At which biaxial strain in the (100) plane does the volume per atom of Sc2Ge2O7 (C2/m) come to 12.493 Å³, within 0.020 Å³? Calculations with MS1 in VASP 6.6.1 are used to answer this. Results can be obtained for -1.5, -0.75, 0, +0.75 and +1.5 %, and for no setting in between or beyond.

The initial run is at 0 %. It gives 12.662 Å³. The value so far is too high. Since stretching a crystal usually gives it more volume, the next setting is −0.75 %, which gives 12.559 Å³. A linear estimate based on the last two runs gives roughly −1.23 %. The next run uses −1.5 %, nearest to that, and yields 12.479 Å³. The value falls inside the tolerance, which ends the search.